We want to find, among 12 crystals that contain gallium, one with a minimum direct gap of 2.2 eV, give or take 0.1 eV. Candidates are calculated one after another with PBE in VASP 6.6.1.

Earlier calculations provide the volume per atom for every candidate, shown here.

<table>
<tr><th>candidate</th><th>volume per atom (Å³)</th></tr>
<tr><td>YGa4N5 (R-3m)</td><td>10.8</td></tr>
<tr><td>Al3Ga5O12 (P1)</td><td>9.3</td></tr>
<tr><td>Al3Ga2Sb4As (Imm2)</td><td>28.8</td></tr>
<tr><td>AlGaN2O8 (C2)</td><td>11.1</td></tr>
<tr><td>GaInCu2O4 (Pmma)</td><td>12.9</td></tr>
<tr><td>Al5GaIn2N8 (P3m1)</td><td>12.1</td></tr>
<tr><td>AlGaIn2N4 (I-42m)</td><td>13.5</td></tr>
<tr><td>Ga2In3BN6 (Cm)</td><td>12.7</td></tr>
<tr><td>GaAl3N4 (P-43m)</td><td>10.9</td></tr>
<tr><td>GaSbO4 (P3_121)</td><td>16.5</td></tr>
<tr><td>Ga4N3F3 (C2)</td><td>11.2</td></tr>
<tr><td>GaInAsP (Pmn2_1)</td><td>25.0</td></tr>
</table>

For crystals that contain gallium, previous results suggest that the minimum direct gap is usually smaller when the volume per atom is larger. This steers the search. A first calculation, for AlGaN2O8, yields a minimum direct gap of 4.2 eV. The result is too high. Choosing a larger volume per atom, we take GaSbO4, whose volume per atom is 16.5 Å³, and get 2.2 eV. This crystal is the one sought, which ends the search after two runs.